We looked for the biaxial strain in the (001) plane that brings the mean nearest-neighbour distance of Cd2SeS (I2_12_12_1) to 2.597 Å, with a tolerance of 0.001 Å, using PET-OMat-S in UPET. Only the settings -2, -1, 0, +1 and +2 % were possible for the runs.

The run at 0 % comes out at 2.602 Å. So far the value is too high. We know that stretching a crystal usually moves its atoms apart, so the next step was −1 %, which gave 2.597 Å. That lies within the tolerance of the target, so no more runs are needed.